We seek the biaxial strain in the (0001) plane at which BiI3 (P-3) attains a minimum direct gap of 3.05 eV, within 0.01 eV, using HSE06@PBE calculations in GPAW. The calculations start from structures that had been relaxed with PBE+D3(BJ). Calculations are, however, available only at 0, +1.2, +2.4 and +3.6 %, so the answer must be drawn from these settings alone.

A first calculation at 0 % produces 3.14 eV. +1.2 % is taken next, because the first run, made at the outermost setting, returned a value that was too high and so left only one direction open. The value at +1.2 % is 3.09 eV. A linear estimate from the last two points places the target near +2.2 %, so the next run is at +2.4 %, the closest setting available. It gives 3.05 eV. This agrees with the target of 3.05 eV to within the tolerance, and the search ends after three runs.